# Adjusting strain along [100] under uniaxial stress to reach a given mean nearest-neighbour distance in YSc3AlInN6 (Pmm2)

Goal: a mean nearest-neighbour distance of 2.212 Å for YSc3AlInN6 (Pmm2), within 0.002 Å, set by strain along [100] under uniaxial stress. All runs are PBEsol calculations in VASP. Permitted settings for the runs are -1.6, -0.8, 0, +0.8 and +1.6 %. Intermediate values are not available.

The first run, at 0 %, gives 2.221 Å. The value is too high. Since stretching a crystal usually moves its atoms apart, the next run uses -1.6 %, which gives 2.204 Å. A linear estimate from the last two runs puts the target at about -0.85 %. The run at -0.8 %, the closest setting, gives 2.212 Å. The target is met within the tolerance, which ends the search.